Tuning the mean nearest-neighbour distance of AlGaIn2Sn8P4 (P-6m2) by varying the strain along [0001] under uniaxial stress

Search over strain along [0001] under uniaxial stress for AlGaIn2Sn8P4 (P-6m2), target mean nearest-neighbour distance 2.804 Å within 0.001 Å, using PET-OMAD-S in UPET 0.3.1. The settings are limited to -1.5, -0.75, 0, +0.75 and +1.5 %.

Start at 0 %, giving 2.808 Å. So far the value is too high. It is known that stretching a crystal usually moves its atoms apart, so the next run uses −1.5 % and gives 2.804 Å. That meets the target of 2.804 Å within tolerance after two runs. Search complete.